**Choice of biaxial strain in the (100) plane for a target density of Fe3Ni3Si2 (Pmmm)**

The density of Fe3Ni3Si2 (Pmmm) should reach 7.459 g/cm³, within 0.009 g/cm³. The biaxial strain in the (100) plane needed for this is found by PBE calculations in GPAW. The available settings are limited to -2, -1, 0, +1 and +2 %.

A first run at 0 % gives 7.438 g/cm³.
Because stretching a crystal usually lowers its density, a value that is too low points to the next setting, -1 %. It gives 7.485 g/cm³.
The target of 7.459 g/cm³ lies between the results for -1 % and 0 %, which are neighbouring settings, yet neither result is within tolerance. The search ends without a match. The nearest result, 7.438 g/cm³, comes from 0 %. Linear interpolation places the target at about -0.4 %.